From 10 crystals with the rock-salt structure, a crystal with a maximum zone-centre phonon frequency without LO shift of 227 cm⁻¹, within 5 cm⁻¹, is to be found. Candidates are calculated singly with PBEsol in VASP 6.6.1. The table below lists the bulk modulus of every candidate, as obtained in earlier calculations.

| candidate | bulk modulus (GPa) |
|---|---|
| HfGe | 126.68 |
| LaAs | 71.59 |
| LaP | 78.19 |
| SmS | 67.49 |
| NbP | 185.61 |
| MgS | 79.07 |
| RbCl | 16.72 |
| SrS | 53.22 |
| LaBi | 53.04 |
| CaS | 61.65 |

Earlier results for crystals with the rock-salt structure show that those with a higher bulk modulus mostly have a higher maximum zone-centre phonon frequency without LO shift. This is used to guide the choice of candidates. First, NbP is calculated. Its maximum zone-centre phonon frequency without LO shift is 303 cm⁻¹. The result is too high. HfGe, whose bulk modulus is lower at 126.68 GPa, follows and gives 228 cm⁻¹. The search among the crystals ends here, since this one fulfils the condition.